Locating a prescribed mean nearest-neighbour distance within crystals of space group Cm

The aim is to find, among 12 crystals of space group Cm, one with a mean nearest-neighbour distance of 2.829 Å, within 0.030 Å. Candidates are calculated one after the other with r2SCAN in the unnamed code. The mean atomic mass of every candidate is already known and is listed below.

```
candidate	mean atomic mass (u)
GaSb4As5	93.1
Al3In5As4P4	67.4
InAu	155.9
Al3Ga2InAs2P4	50.7
AlGa5As2P4	54.1
In4SbAs2P	95.2
CuAg2Se3C3N3	49.5
TaNbO5	50.6
Hf2Ti4C3N3	52.2
AlGa2InSbAs3	78.5
Cu2HgGeTeSeS2	83.9
Mg2PbTe2Se	98.3
```

The choice of the next candidate follows a trend from earlier results for crystals of space group Cm: where the mean atomic mass is higher, the mean nearest-neighbour distance is mostly larger as well. First, AlGa2InSbAs3 is calculated. Result: 2.496 Å. The value is too low. The candidate In4SbAs2P has a higher mean atomic mass, 95.2 u, and its result is 2.624 Å. Below target, so the next candidate is Mg2PbTe2Se, with a higher mean atomic mass of 98.3 u. It gives 2.735 Å. Too low. A crystal with a higher mean atomic mass is chosen, InAu (155.9 u), and gives 2.812 Å. This matches 2.829 Å within the tolerance. The search ends here.